### Search for the biaxial strain in the (0001) plane that gives Ga8Se5S3 (P3m1) a target band gap

The question is at which biaxial strain in the (0001) plane the band gap of Ga8Se5S3 (P3m1) reaches 1.920 eV, within 0.020 eV. Calculations with HSE06@PBE in GPAW 26.7.0 answer it. Structures were not relaxed in this step. They had been relaxed beforehand with r2SCAN+D3(BJ). The set of accessible settings is limited to -1, -0.5, 0, +0.5 and +1 %.

The search starts at +1 %. The result is 1.657 eV. The first run used a setting at one end of the range. Its result was too low. Only settings on one side now remain. The next run uses 0 %. It gives 1.910 eV. The target of 1.920 eV is met within the tolerance. The search stops here.